Using PET-MAD-S 1.6 in UPET, I search for the share of La replaced by Ca at which the density of La2Sn (P6_3/mmc) equals 4.6 g/cm³, within 0.2 g/cm³. The settings at which I am able to carry out runs are 0, 25, 50, 75 and 100 %.

My first run is at 50 %. The result is 5.4 g/cm³. The value is too high. With only one run I cannot tell in which direction to move, so I try 0 % next and obtain 7.0 g/cm³.

From the last two runs, a straight line suggests about 75 %. I take 75 %, the nearest available setting, which gives 4.5 g/cm³. The result is close enough to the target, so I end the search after three runs.